Which of the crystals of two elements reaches a given static permittivity

Which of 11 crystals of two elements has a static permittivity of 4.2, within 0.5? We calculate the static permittivity with PBE in VASP, one candidate after another.

The table below collects the minimum direct gap of every candidate from earlier calculations.

```
candidate           minimum direct gap (eV)
AlF3 (ReO3 type)                      8.236
SiO2 (P6_222)                         5.729
CsI (CsCl type)                       3.766
ZrO2 (P4_2/mnm)                       3.565
K2O (antifluorite)                    2.140
Ga2O3 (R-3c)                          2.625
GeC (wurtzite)                        2.765
ZnS (wurtzite)                        2.077
BN (wurtzite)                         8.224
GaF3 (R-3c)                           4.625
CaF2 (rutile)                         6.733
```

The choice follows a trend from earlier results for crystals of two elements: where the minimum direct gap is larger, the static permittivity is mostly lower.

1. The search starts at GeC, whose static permittivity is 11.1.
2. We continue with GaF3, whose minimum direct gap is larger at 4.625 eV, because the last result is too high. This yields 6.8.
3. A linear estimate from the last two results places the target near a minimum direct gap of 5.750 eV. The nearest remaining candidate is SiO2 (5.729 eV), which yields 4.5.

The result matches the target within the tolerance, which identifies this crystal as the one sought.